Which of 10 crystals with the Heusler structure has a bulk modulus of 172.82 GPa, within 6.00 GPa, is settled here by calculating the candidates one after another with PBEsol in GPAW 26.7.0. Earlier calculations give the mean nearest-neighbour distance of each candidate, as listed below.

```
candidate  mean nearest-neighbour distance (Å)
Li2AlAg                                 2.6874
TiAlNi2                                 2.5253
KLi2Sb                                  3.0843
Lu2MgAl                                 3.0749
MnCo2Si                                 2.4147
Li2CdSi                                 2.7162
Al2NiRu                                 2.5331
AlGaNi2                                 2.4884
TiNi2Sn                                 2.6136
LiAlAg2                                 2.7055
```

As earlier results for crystals with the Heusler structure show, those with a larger mean nearest-neighbour distance tend to have a lower bulk modulus, which serves as a guide in choosing candidates. Starting with MnCo2Si, the calculation gives 246.70 GPa. Since the value is too high, a crystal with a larger mean nearest-neighbour distance is chosen next. This is Li2AlAg, with 2.6874 Å, and it gives 49.01 GPa. From a straight line through the last two points, a mean nearest-neighbour distance of about 2.5166 Å should meet the target. The nearest candidate left is TiAlNi2, at 2.5253 Å, giving 182.52 GPa. According to a linear estimate from the last two results, the target lies at a mean nearest-neighbour distance of about 2.5371 Å. Among those left, Al2NiRu is nearest (2.5331 Å) and gives 195.67 GPa. Against the rule of thumb, Al2NiRu lands further from the target, which shows that mean nearest-neighbour distance alone does not decide the outcome. The search goes on. Next comes TiNi2Sn, chosen for its larger mean nearest-neighbour distance of 2.6136 Å because the last result was too high, and it yields 176.63 GPa. Since the result is close enough to the target of 172.82 GPa, this is the crystal sought, found after five runs.